## Target transverse strain for La3TiAl2O9 (P4/mmm): search over strain along [110] under uniaxial stress

This search targets a transverse strain of 0.53 %, within 0.05 %, for La3TiAl2O9 (P4/mmm), varying the strain along [110] under uniaxial stress. All runs use PET-OMat-S in UPET. Runs can be performed at -2, -1, +1 and +2 %, and at no other setting.

A first calculation at -1 % gives 0.26 %.

It is known that a crystal that is stretched in one direction usually shrinks across it. As the value was too low, the search moved to -2 %, and the result was 0.54 %. This is within the tolerance, and the search was stopped after two runs.